# Matching a band gap within crystals of four elements

Target: a band gap of 1.534 eV ± 0.100 eV, among 10 crystals of four elements. Each band gap is calculated individually with AM05 in Quantum ESPRESSO 7.5. All calculations start from structures relaxed with PBEsol. The table below lists the known mean atomic mass for every candidate.

| candidate | structure | mean atomic mass (u) |
|---|---|---|
| Al6CoPtRh4 | P4/mmm | 69.0 |
| MgZn3Se2S2 | R3m | 55.3 |
| La2TiCoO6 | P4/mmm | 48.1 |
| SrCaZr2O6 | P4/mmm | 40.6 |
| Na2TaNbO6 | R3 | 41.6 |
| ZrHfTi2Si4 | Pm | 59.7 |
| GaTlTeSe | Fmmm | 120.2 |
| GaInB2N4 | P2/m | 32.8 |
| YScSi2O7 | C2 | 27.5 |
| Bi4PIO4 | C2/m | 105.8 |

Earlier results for crystals of four elements show that those with a higher mean atomic mass mostly have a smaller band gap. This guides the choice of the next candidate. Starting with Bi4PIO4, we obtain a band gap of 0.274 eV. Below the target, so the search turns to a lower mean atomic mass. Al6CoPtRh4, at 69.0 u, yields 0.000 eV. For Al6CoPtRh4, the result moved the wrong way. The mean atomic mass is evidently not the only factor. Since the value is too low, we choose SrCaZr2O6, whose mean atomic mass is lower at 40.6 u. The result is 3.300 eV. A straight line through the last two results puts the target at a mean atomic mass of about 55.8 u. Of the remaining candidates, MgZn3Se2S2 comes nearest (55.3 u) and gives 1.581 eV. This is the crystal the search was looking for.